This search runs through 10 crystals that contain silicon, one calculation at a time, until one has a volume per atom of 12.39 Å³, within 0.40 Å³. All calculations use PET-MAD-S 1.6 in UPET. We already know the mean atomic mass of all candidates. The table lists it.

```json
[
  {"candidate": "LaNi2Si", "structure": "R-3m", "mean atomic mass (u)": 71},
  {"candidate": "TiSiN2", "structure": "R-3m", "mean atomic mass (u)": 26},
  {"candidate": "Si4GeSnC4", "structure": "P3m1", "mean atomic mass (u)": 35},
  {"candidate": "Sc2TiSiO7", "structure": "Cm", "mean atomic mass (u)": 25},
  {"candidate": "SiGe", "structure": "P-3m1", "mean atomic mass (u)": 50},
  {"candidate": "La2AuSi3Ge3", "structure": "Amm2", "mean atomic mass (u)": 86},
  {"candidate": "NiPdSi2", "structure": "P4mm", "mean atomic mass (u)": 55},
  {"candidate": "Si3GeC2", "structure": "P3m1", "mean atomic mass (u)": 30},
  {"candidate": "Si2Sn", "structure": "I4/mmm", "mean atomic mass (u)": 58},
  {"candidate": "Pt6Si2Ge", "structure": "P31m", "mean atomic mass (u)": 144}
]
```

The choice of candidates is guided by what earlier results show for crystals that contain silicon: a higher mean atomic mass usually comes with a larger volume per atom. We start with La2AuSi3Ge3. Its volume per atom is 21.84 Å³. The result is above the target. Turning to a crystal with a lower mean atomic mass, we pick Sc2TiSiO7 (25 u) and get 12.28 Å³. This result is within the tolerance, and so this crystal is the answer to the search.